Finding the biaxial strain in the (001) plane that gives Al6CuPt2 (I4/mmm) a chosen mean nearest-neighbour distance

For Al6CuPt2 (I4/mmm), the mean nearest-neighbour distance depends on the biaxial strain in the (001) plane. The search seeks a mean nearest-neighbour distance of 2.529 Å, within 0.001 Å. The calculations use the unnamed code with r2SCAN+SOC. The possible settings are -0.75, 0, +0.75 and +1.5 %. Values between them were not calculated.

At 0 %, the first result is 2.522 Å.

The last result was too low. In general, stretching a crystal usually moves its atoms apart. This led to +1.5 % as the next setting, with a result of 2.537 Å.

By a linear estimate, the target lies at about +0.70 %. The run is made at +0.75 %, the nearest possible setting. It yields 2.529 Å.

The value is within the tolerance of the target, so the search stopped.